Goal: a longitudinal speed of sound of 3.4 km/s, within 0.1 km/s, among 16 crystals of four elements. Candidates are run singly with SevenNet-l3i5 in SevenNet.

For each candidate, the volume per atom is available from earlier calculations. The values are as follows.

\begin{tabular}{lrr}
\hline
candidate & structure & volume per atom (Å³) \\
\hline
BaCuIrAs2 & I-4m2 & 21.5 \\
MnFeCoPt & Pmmm & 12.5 \\
Sr3ZrNb2O9 & P-3m1 & 14.0 \\
Sc2Ge3Te3Se3 & C2/m & 25.6 \\
GaInAsN & P3m1 & 19.7 \\
SrZrNi4Si4 & P4mm & 14.8 \\
ZrSi3Ge2C2 & Pm & 16.5 \\
Li2NbSbO6 & P4/m & 11.6 \\
Ti2NiPd3Ge3 & Amm2 & 15.4 \\
TiTa2Mo2C5 & I4/mmm & 10.7 \\
CoNiCu3Pt & P4mm & 12.3 \\
AlCoNiCu & I-4m2 & 11.6 \\
Ba2TaCoO6 & P4/mmm & 13.8 \\
ZrNbSi2O8 & I-4m2 & 11.1 \\
Ba2GePbO6 & P4/mmm & 14.7 \\
Nb3SnPb2O9 & P4/mmm & 13.9 \\
\hline
\end{tabular}

Earlier results for crystals of four elements mostly pair a larger volume per atom with a lower longitudinal speed of sound. The next candidate is chosen on that basis.

Candidate one, SrZrNi4Si4, yields 5.1 km/s. The result is above target. Next is BaCuIrAs2, with a larger volume per atom of 21.5 Å³, giving 3.4 km/s. BaCuIrAs2 gives 3.4 km/s, which meets 3.4 km/s. Total: two runs.